The task is to find, among 11 crystals of space group P-4m2, one whose band gap equals 1.226 eV within 0.060 eV. Each candidate is calculated in turn with CP2K at the PBE+D3 level. The geometries used here had been relaxed with PBEsol. The candidates are listed below together with their known mean atomic mass.

| candidate | mean atomic mass (u) |
|---|---|
| Mg2ZnCdO4 | 36 |
| AlGa7Bi8 | 137 |
| AlGa7As8 | 70 |
| MgCdO2 | 42 |
| Cs2Pb2Br3Cl3 | 103 |
| MgZnO2 | 30 |
| SiSn3 | 96 |
| Al2SbP | 52 |
| SiGe3 | 61 |
| ZnCdTe2 | 108 |
| GaIn3As2N2 | 74 |

Earlier results for crystals of space group P-4m2 show that a higher mean atomic mass mostly goes with a smaller band gap. This is used to guide the choice of candidates. The first crystal calculated is MgCdO2, with a band gap of 1.001 eV. As the value lies below the target, MgZnO2 is selected, having a lower mean atomic mass of 30 u. It gives 1.873 eV. By a straight line through the last two points, the target lies near a mean atomic mass of 39 u. Mg2ZnCdO4, with 36 u, comes closest and gives 1.245 eV. The search is ended here, since this crystal is the one sought. It was found after three runs.